Looking among 10 crystals of space group P3m1 for a Young's modulus of 94.4 GPa within 2.0 GPa. Young's modulus is calculated for one candidate at a time, with Stillinger-Weber in LAMMPS 22 Jul 2025.

Earlier calculations give the volume per atom of each candidate:

| candidate | volume per atom (Å³) |
|---|---|
| Cd5HgTeSe5 | 28.7 |
| Zn4Cd4Te5S3 | 27.3 |
| Cd6Te2SeS3 | 28.1 |
| Zn3CdTe2SeS | 25.9 |
| Zn5HgSe6 | 23.6 |
| Zn6Te2SeS3 | 23.3 |
| Zn4Hg4TeSe3S4 | 24.7 |
| Hg6Te2SeS3 | 28.1 |
| Cd4SeS3 | 25.5 |
| Zn4Hg4Te5S3 | 27.1 |

In earlier results for crystals of space group P3m1, the Young's modulus is mostly lower when the volume per atom is larger. This is used to pick candidates.

First candidate: Zn4Cd4Te5S3, Young's modulus 64.7 GPa. The value lies below the target, and a candidate with a smaller volume per atom is taken: Zn5HgSe6 (23.6 Å³), which gives 67.7 GPa. That is too low, so the next candidate has a smaller volume per atom: Zn6Te2SeS3, with 23.3 Å³. It gives 95.1 GPa. This is the crystal sought, found after three runs.